# Finding the biaxial strain in the (001) plane at which Mn2ZnSe4 (spinel) reaches the wanted density

The question was what biaxial strain in the (001) plane brings the density of Mn2ZnSe4 (spinel) to 5.352 g/cm³, give or take 0.006 g/cm³. I searched for the answer with MACE-MPA-0 in MACE 0.3.16. Of all the settings, only -1.2, 0, +1.2 and +2.4 % are open to me for runs.

At -1.2 %, the first result was 5.388 g/cm³. The last result was too high, and since stretching a crystal usually lowers its density, +1.2 % was the sensible next setting. That run gave 5.306 g/cm³. The last two runs, joined by a straight line, point to about -0.1 %. I went with 0 %, the closest I could do, which gave 5.348 g/cm³. This is close enough to 5.352 g/cm³, and the search ended with that run.